The problem is to find which of 10 point defects in crystals that contain zinc has a maximum gap near the Fermi level of 2.101 eV, within 0.090 eV. The maximum gap near the Fermi level is calculated with HSE06 in the unnamed plane-wave code, for one candidate at a time.

For each candidate, the change in volume per atom has already been calculated. The table gives these values.

```
candidate     crystal structure                      defect  change in volume (%)
ZnCu2SiSe4               Pmn2_1                    12.5% Cd                  0.74
ZnAg2SiS4                    Pc  In-doped, cell of 32 atoms                  2.37
ZnGa2S4                   P-42m  Cd-doped, cell of 28 atoms                  2.16
ZnCu2GeSe4                I-42m  As-doped, cell of 32 atoms                 -0.18
KZn2BBr2O3                  R32  Cd-doped, cell of 63 atoms                  1.06
ZnGeP2                    I-42d  Ga-doped, cell of 40 atoms                  0.25
ZnTe                zinc blende  Mn-doped, cell of 32 atoms                  0.75
Sr2ZnCu2S2O2             I4/mmm                      10% Cl                  3.68
ZnAg2SnS4                 I-42m  Pb-doped, cell of 32 atoms                  0.71
Cu2ZnSnSe4                  I-4  Mg-doped, cell of 40 atoms                 -0.82
```

Earlier results for point defects in crystals that contain zinc show that those with a larger change in volume per atom mostly have a larger maximum gap near the Fermi level as well. This guides the choice of the next candidate.

The first calculation, for Cd-doped KZn2BBr2O3, yields a maximum gap near the Fermi level of 5.045 eV.

Since the value is too high, the next candidate should have a smaller change in volume per atom. We choose As-doped ZnCu2GeSe4 (-0.18 %), which gives 0.490 eV.

Assuming a straight-line relation between the last two results, we arrive at a change in volume per atom of about 0.26 %. Taking Ga-doped ZnGeP2, at 0.25 % the nearest remaining, we find 1.883 eV.

A linear estimate from the last two results places the target near a change in volume per atom of 0.32 %. The closest remaining candidate is Pb-doped ZnAg2SnS4, with 0.71 %. It yields 0.955 eV.

The rule of thumb fails for Pb-doped ZnAg2SnS4, whose result lies further from the target. Other factors besides the change in volume per atom must play a part. We continue the search. Since the value is too low, the next candidate should have a larger change in volume per atom. We choose Mn-doped ZnTe (0.75 %), which gives 2.103 eV.

The result matches the target of 2.101 eV within the tolerance, so this is the crystal we were looking for.